Selecting from crystals of space group P4mm by mean nearest-neighbour distance

Goal: a mean nearest-neighbour distance of 2.66 Å (tolerance 0.02 Å) among 9 crystals of space group P4mm. Method: SCAN in VASP, one candidate per run.

The table below lists the mean atomic mass of each candidate, which was already known.

```
candidate,mean atomic mass (u)
ZrTiSn2O6,47.3
MgZrO3,32.7
BaTiS3,56.3
BaTaNO2,72.9
CaTaNO2,53.4
SrTaNO2,62.9
TaWSi2Ge2,94.4
HfTiPb2O6,73.7
MnFeCoNi9,58.2
```

I guide the choice by a trend seen in earlier results for crystals of space group P4mm: those with a higher mean atomic mass mostly have a larger mean nearest-neighbour distance.

My first calculation was for MnFeCoNi9. It gave 2.46 Å.

To bring the value up, I picked BaTaNO2, with a higher mean atomic mass (72.9 u), and got 2.11 Å.

For BaTaNO2 the value moved the wrong way, so the mean atomic mass is only a rough guide. The search continued. To bring the value up, I picked TaWSi2Ge2, with a higher mean atomic mass (94.4 u), and got 2.65 Å.

This crystal is the one I was looking for.